The task: find the biaxial strain in the (0001) plane that gives BN (wurtzite) a band gap of 5.609 eV, within 0.006 eV. We use PW91 in GPAW. Before these calculations, the crystal structures were relaxed with PBE. Only the settings 0, +0.5, +1 and +1.5 % are available for a run, and the search stays within them.

We start at 0 % and obtain 5.529 eV. The search starts at the end of the available range, but the value there is too low. As a result, every remaining candidate lies on one side, and +0.5 % comes next. It yields 5.571 eV. Drawing a straight line through the last two results, we expect the target at about +0.95 %. The closest setting we can use is +1 %, which yields 5.608 eV. This lies within the tolerance, so the search stops after three runs.